## Finding the biaxial strain in the (0001) plane that gives GaAlN2 (P3m1) a target maximum zone-centre phonon frequency without LO shift

This search asks at which biaxial strain in the (0001) plane the maximum zone-centre phonon frequency without LO shift of GaAlN2 (P3m1) reaches 705.49 cm⁻¹, within 1.00 cm⁻¹. PBE calculations in VASP 6.6.1 answer it. The data set contains runs at -2.4, -1.6, -0.8 and 0 % only.

The search begins at 0 %, which gives 684.45 cm⁻¹. The search opens at the extreme setting, and the result falls short of the target. Settings on one side are all that is left, and the next run, at −1.6 %, yields 697.91 cm⁻¹.

A straight line through the last two runs reaches the target at about −2.50 %. The nearest available setting is −2.4 %, which gives 705.25 cm⁻¹. With 705.25 cm⁻¹ at −2.4 %, the result lies within the tolerance, and the search ends after three runs.